This section records a search for the biaxial strain in the (001) plane at which the density of W3Mo2 (C2/m) equals 15.397 g/cm³ to within 0.030 g/cm³. All runs used EAM in LAMMPS. I can only run the calculation at the following settings: -1.6, -0.8, 0, +0.8 and +1.6 %.

The first run, at 0 %, gives 15.556 g/cm³. The current value is too high. From physics, stretching a crystal usually lowers its density. The next setting is therefore +1.6 %, and there the value is 15.257 g/cm³. A straight line through the last two runs reaches the target at about +0.85 %. The nearest setting available is +0.8 %, which gives 15.405 g/cm³. The result meets the target of 15.397 g/cm³ within the tolerance, so the search ends after three runs.